At which strain along [11-20] under uniaxial stress does the minimum direct gap of InP (wurtzite) reach 1.846 eV? We allow a tolerance of 0.005 eV and find the answer with TASK calculations in GPAW 26.7.0. Before these calculations, the crystal structures had been relaxed with HSE06. Before we look for an answer, keep in mind that calculations can only be run at a fixed set of settings, namely -2.4, -1.6, -0.8 and 0 %.

As a starting point we choose 0 %, and the calculation gives 1.862 eV. A value that is too high at an extreme setting narrows the search a good deal: only the settings on one side are left. Following this, we move on to -0.8 %. The calculation gives 1.836 eV. Between -0.8 % and 0 % there is no further setting to try, and the target of 1.846 eV falls between their results. Since neither lies within the tolerance, no setting matches. Of the two, -0.8 % comes closest, giving 1.836 eV. Joining the two results by a straight line, we would reach the target at about -0.49 %.